**Finding the pressure that gives HfTiO4 (I-4m2) a set volume per atom**

Goal: a volume per atom of 12.9 Å³ ± 0.1 Å³ for HfTiO4 (I-4m2), by varying the pressure. Calculations: PBE+U, SIESTA. The search is restricted to the settings 0, 5, 10 and 15 GPa.

The run at 15 GPa comes out at 12.2 Å³. Because pressure lowers the volume per atom, a value that is too low calls for 10 GPa. Result: 12.5 Å³. Drawing a straight line through the last two results gives roughly 3.3 GPa. The closest setting, 5 GPa, yields 12.9 Å³. This is within the tolerance of the target, so the search ends.

In order, the runs were as follows.

| pressure (GPa) | volume per atom (Å³) |
|---|---|
| 15 | 12.2 |
| 10 | 12.5 |
| 5 | 12.9 |